I looked among 12 crystals that contain hafnium for a volume per atom of 19.50 Å³, within 0.20 Å³. The volume per atom was calculated for one candidate after another, with PBEsol in Quantum ESPRESSO.

For all candidates, the mean atomic mass was known beforehand. It is listed here.

| candidate | structure | mean atomic mass (u) |
|---|---|---|
| ZrHfN2 | Pmmn | 74.43 |
| ZrHfCN | C2/m | 73.93 |
| HfTa2 | cubic Laves | 180.13 |
| Hf2Mo2CN | Cmmm | 95.82 |
| Hf3VN4 | Pmmm | 80.31 |
| ZrHfCN | R3m | 73.93 |
| BaHf2SnO6 | P4/mmm | 70.90 |
| ZrHf2NbN4 | P-6m2 | 74.64 |
| HfGeO4 | P-42_1m | 52.52 |
| HfSi2GeO8 | C222 | 36.27 |
| Zr2HfSiO8 | I-4 | 43.08 |
| HfPdSiP | P4/nmm | 85.99 |

Among crystals that contain hafnium, earlier results show that those with a higher mean atomic mass mostly have a larger volume per atom. I used this to guide the choice.

1. A first run for ZrHfCN (R3m) gives 12.05 Å³.
2. Since the result is too low, the next candidate has a higher mean atomic mass. I chose HfTa2 (180.13 u), which gives 19.36 Å³.

I therefore take this crystal as the answer to the search, after two runs in total.